### Finding the pressure at which CO2 (Pa-3) reaches a target minimum direct gap

The question is which pressure gives CO2 (Pa-3) a minimum direct gap of 17.7 eV, with a tolerance of 0.1 eV. Hartree-Fock calculations in the unnamed plane-wave code settle it. Geometries come from a prior relaxation with HSE06+D3. Runs are restricted to 0, 2, 4 and 8 GPa, and the search is confined to these settings.

At 0 GPa, the first calculation gives 16.9 eV. Since the first run already used an end setting and fell short, the remaining candidates all lie on one side of it. Of these, 2 GPa was tried next and gave 17.4 eV. By a straight line through the last two runs, the target lies at about 3.2 GPa. Taking the nearest setting, 4 GPa, the result is 17.7 eV. That result is within the tolerance, and the search stops after three runs.

The following table gathers these runs in the order in which they were made.

```
pressure (GPa)  minimum direct gap (eV)
0                                  16.9
2                                  17.4
4                                  17.7
```